Target: a band gap of 6.209 eV for SiO2 (P6_222), within 0.010 eV. The pressure is varied in TPSS runs with VASP 6.6.1. We can run at 0, 2.5, 5 and 10 GPa only.

The search starts at 5 GPa, which gives 6.101 eV.

The result is too low. To find the direction, a second run is made at 2.5 GPa, which gives 6.028 eV.

From the last two runs, a straight line points to about 8.7 GPa. Running at the nearest setting, 10 GPa, gives 6.209 eV.

This is within tolerance of the target, so the search ends.